The question to be answered is which of 12 crystals that contain phosphorus has an elastic constant C13 of 60.89 GPa, within 4.00 GPa. The elastic constant C13 is calculated for one candidate at a time with PET-OMat-S in UPET.

Earlier calculations provide the mean nearest-neighbour distance for every candidate, as given in the following table.

```
candidate	structure	mean nearest-neighbour distance (Å)
In3AsPN	P3m1	2.40
Mg4PbBi2P2	P4/mmm	2.74
Ga4SbAsP2	R3m	2.44
Ba2Pd4Sb3P	P4mm	2.81
Ga2SbAs2P	I-4m2	2.52
BeAl2SiP4	I-42m	2.26
Mn3Ru3AsP2	P-6	2.43
Ga2AsP	P-4m2	2.43
In4Sb3P	P3m1	2.76
AlGeP	P3m1	2.39
Ga7Sb2As2P3	R3m	2.46
InB4PN4	R3m	1.68
```

The selection is guided by earlier results for crystals that contain phosphorus, in which a larger mean nearest-neighbour distance mostly accompanies a lower elastic constant C13.

The first candidate is In4Sb3P, and its elastic constant C13 is found to be 20.17 GPa.

As the result is too low, Ga7Sb2As2P3 is taken next, its mean nearest-neighbour distance of 2.46 Å being smaller. The calculation gives 28.52 GPa.

The value lies below the target. A candidate with a smaller mean nearest-neighbour distance is therefore needed, and BeAl2SiP4, with 2.26 Å, is calculated, giving 59.20 GPa.

For BeAl2SiP4, a value of 59.20 GPa is found, which meets the target. The search is therefore complete after three runs.